# Finding the right minimum direct gap among crystals of space group Cm

Goal: find which of 13 crystals of space group Cm has a minimum direct gap of 1.025 eV, within 0.030 eV. We calculate the minimum direct gap one candidate at a time with r2SCAN+D3(BJ) in GPAW. For a start, here is the formation energy of each candidate from earlier calculations.

\begin{tabular}{lr}
\hline
candidate & formation energy (eV/atom) \\
\hline
W4Se7S & -0.6743 \\
WMoTeS3 & -0.8187 \\
BiSbTe3 & -0.1943 \\
W4TeSe4S3 & -0.6879 \\
Mo4Te2SeS5 & -0.8262 \\
AlIn7S8 & -0.8018 \\
AlIn7Se8 & -0.6845 \\
In4TeSeS2 & -0.6443 \\
Al6Te2Se3S & -0.7036 \\
AlIn7Te8 & -0.4479 \\
BiSbS3 & -0.3918 \\
ScSb3Te2Se4 & -0.6482 \\
AlB7N8 & -1.2039 \\
\hline
\end{tabular}

The choice is guided by earlier results for crystals of space group Cm, where a higher formation energy mostly came with a smaller minimum direct gap. We started with Mo4Te2SeS5. Its minimum direct gap comes out at 1.068 eV. Since the value exceeds the target, the next candidate is AlIn7S8, whose formation energy is higher at −0.8018 eV/atom. Its result is 1.466 eV. That went the wrong way for AlIn7S8. Formation energy clearly isn't the whole story, but the search goes on. Since the value exceeds the target, the next candidate is In4TeSeS2, whose formation energy is higher at −0.6443 eV/atom. Its result is 0.990 eV. Drawing a straight line through the two latest points suggests a formation energy near −0.6559 eV/atom. So next is ScSb3Te2Se4 (−0.6482 eV/atom): 1.008 eV. So this crystal is the one the search was after. Done after four runs.